Which of these 14 crystals of space group R3m has a mean nearest-neighbour distance of 2.674 Å, within 0.030 Å? To find out, I calculate the mean nearest-neighbour distance for one candidate at a time with PW91 in VASP.

The mean atomic mass of each candidate is already known and is listed below.

```
candidate  mean atomic mass (u)
ZnGeN2                    41.51
SiGe3                     61.49
Al2O3                     20.39
MnZnSe2                   69.56
Si6GeSn                   44.98
MnHgSe2                  103.37
Al2AsP                    39.96
WMoGe                    117.47
GaTlAsP                   95.00
Al2SbP                    51.67
MnCdSe2                   81.32
GeTe                     100.11
Li2Pd                     40.10
WMoSi                    102.62
```

In earlier results for crystals of space group R3m, the ones with a higher mean atomic mass were mostly also the ones with a larger mean nearest-neighbour distance, and that guided the order of the search. Starting with Al2SbP, the result was 2.468 Å. The result lies below the target. The next candidate was MnZnSe2, with a higher mean atomic mass of 69.56 u, and it gave 2.503 Å. That is too low, so the next candidate has a higher mean atomic mass: GaTlAsP, with 95.00 u. It gave 2.525 Å. Too low, so the search moved to a higher mean atomic mass. The next candidate, WMoGe with 117.47 u, gave 2.680 Å. With 2.680 Å, WMoGe meets the target of 2.674 Å. In all, this took four runs.